The question is at which pressure the mean nearest-neighbour distance of Ru (hcp) reaches 2.630 Å, within 0.001 Å. Calculations with PET-MAD-S 1.6 in UPET answer it. Calculations are available only at 0, 2.5, 5, 7.5 and 10 GPa.

The search starts at 0 GPa, which gives 2.645 Å. The value so far is too high. Since pressure usually brings the atoms closer together, the next setting is 2.5 GPa, which gives 2.637 Å.

Drawn through the last two runs, a straight line meets the target at about 4.7 GPa. The next run is at 5 GPa, the nearest setting, and gives 2.630 Å. This lies within the tolerance, and the search ends after three runs.